Which of 9 crystals that contain boron has a formation energy of -1.1218 eV/atom, to within 0.0500 eV/atom? The formation energy is calculated for one candidate after another with PBEsol in SIESTA.

Earlier calculations already provide mean nearest-neighbour distance for all candidates, summarised in this table.

```
candidate     structure  mean nearest-neighbour distance (Å)
YAl3B2N6             Cm                                 1.70
AlBAsN              R3m                                 1.80
AlBPN            Pmc2_1                                 1.78
Hf6AlBSb            P-6                                 2.70
LaCo2B2          I4/mmm                                 2.19
ScAl2B3N6          P31m                                 1.66
GaB3As4             R3m                                 2.12
RbK2Ta3B2O12       Amm2                                 1.85
In2BSb3           I-4m2                                 2.60
```

In earlier results for crystals that contain boron, mean nearest-neighbour distance and formation energy mostly rise together: a larger mean nearest-neighbour distance goes with a higher formation energy. This guides the choice.

The search begins with AlBPN, which gives -0.7406 eV/atom. Too high. Next is ScAl2B3N6, whose mean nearest-neighbour distance of 1.66 Å is smaller, with a result of -1.1767 eV/atom. Next, YAl3B2N6 is chosen, since its mean nearest-neighbour distance of 1.70 Å lies nearest to the 1.68 Å given by a straight line through the last two results. It gives -1.1502 eV/atom. This crystal is the one that was looked for, and the search ends here.